We seek, among 16 crystals that contain copper, a crystal whose mean nearest-neighbour distance is 1.982 Å, to within 0.040 Å. Candidates are calculated one after another with RPBE in SIESTA. The candidates and their known mean atomic masses appear in the table.

```
candidate   structure  mean atomic mass (u)
Zr2Cu          I4/mmm                  82.0
InCuAu           P3m1                 125.1
CuO          P4_2/mmc                  39.8
Al2Cu3           C2/m                  48.9
Nb4Cu3Ir       P4/mmm                  94.3
Cu4SiCO6           C2                  32.5
AlCuO2           R-3m                  30.6
AlCu          WC type                  45.3
GaInCu2O4       P-3m1                  47.0
TiTaCu2          Pmm2                  89.0
InCuAg           P3m1                  95.4
MnCu2SnS4         I-4                  53.6
InNiCu           P3m1                  79.0
Rb4CuBiBr3      P-6m2                  94.9
VAlCu4O8         P2/m                  32.9
Al8CuAg3         C222                  50.3
```

For crystals that contain copper, previous results link the two properties. A higher mean atomic mass usually comes with a larger mean nearest-neighbour distance. This guides the choice. Starting with MnCu2SnS4, we obtain 2.397 Å. The result exceeds the target. We therefore turn to AlCuO2, whose mean atomic mass of 30.6 u is lower. Its value is 1.917 Å. A straight line through the last two results puts the target at a mean atomic mass of about 33.7 u. Among the remaining candidates, VAlCu4O8 comes nearest with 32.9 u, and it gives 1.934 Å. The value lies below the target. A higher mean atomic mass is called for, and CuO, at 39.8 u, gives 1.987 Å. This value is close enough to the target of 1.982 Å. The search among the crystals ends here.